# Search over strain along [11-20] under uniaxial stress for a given uniaxial stress in MgZn2CdS4 (P3m1)

This section looks for the strain along [11-20] under uniaxial stress at which the uniaxial stress of MgZn2CdS4 (P3m1) is 0.906 GPa, within 0.090 GPa. All runs use SevenNet-l3i5 in SevenNet. Calculations can be carried out only at the following settings: -1.5, -0.75, +0.75 and +1.5 %.

A first run at −0.75 % yields −0.452 GPa.

So far the result is too low, and more stretching needs more tensile stress. This points to +1.5 % as the next setting, which yields 0.872 GPa.

That result lies within the tolerance, so the search stops here after two runs.